The minimum direct gap of crystals that contain gallium: locating a match

Which of 8 crystals that contain gallium has a minimum direct gap of 1.7 eV, within 0.1 eV? We calculate the minimum direct gap one candidate at a time with PBEsol in Elk. Before these calculations, PBE relaxes the crystal structures.

We start from the known mean atomic mass of all candidates:

| candidate | mean atomic mass (u) |
|---|---|
| GaN (NiAs type) | 41.87 |
| Ga2InN3 (P3m1) | 49.38 |
| AlGaSbP (Pmm2) | 62.36 |
| GaN (rock salt) | 41.87 |
| Ga5InN6 (P2/m) | 45.62 |
| Ga3AlN4 (P3m1) | 36.52 |
| Ga2CS (P3m1) | 45.88 |
| GaAlP2 (R3m) | 39.66 |

Among crystals that contain gallium, a higher mean atomic mass mostly goes with a smaller minimum direct gap, according to earlier results. This guides our choice of candidates. A first calculation for GaN (NiAs type) yields 1.4 eV. The value lies below the target, so the next candidate has a lower mean atomic mass: GaAlP2 at 39.66 u, giving 1.7 eV. That matches the target 1.7 eV within the tolerance, and the search stops at this crystal after two runs.